Calculations with UPET 0.3.1 at the PET-OMAD-S level were carried out candidate by candidate to find which of 8 crystals of space group R-3m has an elastic constant C33 of 329 GPa within 20 GPa.

From earlier calculations, the mean nearest-neighbour distance is available for all candidates. These values are listed below.

| candidate | mean nearest-neighbour distance (Å) |
|---|---|
| Nb4CN3 | 2.17 |
| Co4CuPt3O8 | 1.90 |
| Nb3W | 2.79 |
| KN3 | 1.60 |
| Rb3Y2P3 | 2.96 |
| CdSn3Se4 | 2.92 |
| Ta3Al4C6 | 2.06 |
| CsBiSe2 | 3.10 |

The choice among the candidates is guided by earlier results for crystals of space group R-3m, in which a larger mean nearest-neighbour distance mostly came with a lower elastic constant C33.

We began with CdSn3Se4, whose elastic constant C33 comes out as 75 GPa. As the result is too low, Nb4CN3 was taken next because of its smaller mean nearest-neighbour distance, 2.17 Å, and it gives 438 GPa. Being too high, this led us to a candidate with a larger mean nearest-neighbour distance, namely Nb3W (2.79 Å), for which the calculation gives 223 GPa. The search therefore concludes without finding a suitable crystal. According to the guiding rule and the values obtained so far, the mean nearest-neighbour distance of the wanted crystal should lie between 2.17 Å and 2.79 Å, but every untried candidate lies outside this window. The nearest value, 223 GPa, was found for Nb3W.